Search among crystals of space group R3m for a target Young's modulus

The task is to find which of 13 crystals of space group R3m has a Young's modulus of 356.82 GPa, within 10.00 GPa. The Young's modulus is calculated for one candidate at a time, with PET-OMat-S in UPET.

For each candidate, the volume per atom is already known from previous calculations. The table collects these values.

| candidate | volume per atom (Å³) |
|---|---|
| KCrSeS | 22.258 |
| Hf3VWC5 | 11.326 |
| Th2GdFe9 | 15.587 |
| Nb4WCN4 | 11.042 |
| Ga6InSb4As3 | 28.253 |
| Mg2AsI | 33.134 |
| AlGa6As4N3 | 18.250 |
| TaVWC2 | 11.597 |
| Mg4ZnTe3S2 | 28.694 |
| Ga4B3Sb7 | 24.732 |
| TiCoPt3Si10 | 15.707 |
| InBPN | 14.114 |
| Nb4MoCN4 | 11.035 |

Within crystals of space group R3m, the Young's modulus is mostly lower where the volume per atom is larger. This rule from earlier results directs the search.

The first run is for Hf3VWC5. It gives 440.09 GPa. This result is too high. A crystal with a larger volume per atom is therefore next. This is TiCoPt3Si10, with a volume per atom of 15.707 Å³. It gives 106.94 GPa. The straight line through the last two results points to a volume per atom of about 12.421 Å³. The next candidate is TaVWC2, at 11.597 Å³. Its value is 351.97 GPa. This value is close enough to the target. No further crystal is checked.